### Screening of crystals of space group Fm-3m for a chosen elastic constant C11

Among 11 crystals of space group Fm-3m, one with an elastic constant C11 of 252.65 GPa to within 10.00 GPa was sought. Candidates were calculated one at a time with PBEsol in VASP.

From earlier calculations, the formation energy is already known for every candidate. These values are collected below.

| candidate | formation energy (eV/atom) |
|---|---|
| Ba2SnPbO6 | -2.0636 |
| Cs2InAgBr6 | -1.2920 |
| Mg2Sc6C | -0.1988 |
| NaPF6 | -2.7820 |
| Na3Bi | -0.3746 |
| Ca3Al | -0.0568 |
| Cs2CdPbI6 | -1.1437 |
| Rb2TaNbO6 | -2.6251 |
| LaYAl2O6 | -3.3876 |
| BaCaHf2O6 | -3.4128 |
| LaMg3 | -0.1285 |

Among crystals of space group Fm-3m, a higher formation energy has mostly gone with a lower elastic constant C11 in earlier results, and the choice of candidates follows this trend.

To begin, Rb2TaNbO6 is taken, giving an elastic constant C11 of 411.98 GPa.

Too high. A crystal with a higher formation energy is chosen, Cs2InAgBr6 (-1.2920 eV/atom), and gives 46.07 GPa.

A linear estimate from the last two results places the target near a formation energy of -2.0446 eV/atom, so Ba2SnPbO6, at -2.0636 eV/atom the closest among those left, is calculated next. It yields 253.93 GPa.

The search thus ends with this crystal, which meets the target within the tolerance.